Calculations in Quantum ESPRESSO with PBE are used here. They should find the strain along [0001] under uniaxial stress at which ScTe (NiAs type) reaches a Fermi velocity of 3.259 ×10⁵ m/s, within 0.007 ×10⁵ m/s. Only a limited set of settings is available. It consists of -2.4, -1.2, 0, +1.2 and +2.4 %.

At +2.4 %, the first run gives 3.202 ×10⁵ m/s.

At the end of the range, the first run gave a value that is too low. That leaves settings on one side only. Next is +1.2 %, which gives 3.258 ×10⁵ m/s.

This is within the tolerance. The search ends.